At which biaxial strain in the (100) plane does the minimum direct gap of Zn2CdTe3 (C222_1) come to 0.833 eV, within 0.009 eV? This is determined with PBE in VASP 6.6.1. Calculations are available for 0, +0.75, +1.5 and +2.25 % only.

A first run at 0 % gives 0.849 eV.

Since the value at the extreme setting was already too high, the search is limited to the settings on one side. +1.5 % is tried next and gives 0.747 eV.

As the target falls between the values obtained at 0 % and +1.5 %, +0.75 % is chosen next, lying between them. The result is 0.805 eV.

Neither 0 % nor +0.75 %, adjacent among the available settings, gives a result within the tolerance, although the target of 0.833 eV lies between them. The closest result, 0.849 eV, is obtained for 0 %. The target would be reached at about +0.27 % on a linear estimate.

All runs described above are listed below in the order in which they were made.

| strain (%) | minimum direct gap (eV) |
|---|---|
| 0 | 0.849 |
| 1.5 | 0.747 |
| 0.75 | 0.805 |